# Finding the biaxial strain in the (001) plane that gives MgZrTa2O8 (Cm) a set band gap

For MgZrTa2O8 (Cm), we search for the biaxial strain in the (001) plane that brings the band gap to 3.144 eV. A result within 0.010 eV counts as a match. The method is PBE, and the program is GPAW. Only the following settings are possible for the runs: 0, +1, +2 and +3 %.

The first run is at +3 %. It gives 2.958 eV.

The search started at one end of the range, and the result was too low. That leaves only the settings on one side. I chose +1 % for the next run. The result was 3.144 eV. This is within the tolerance, and the search is finished.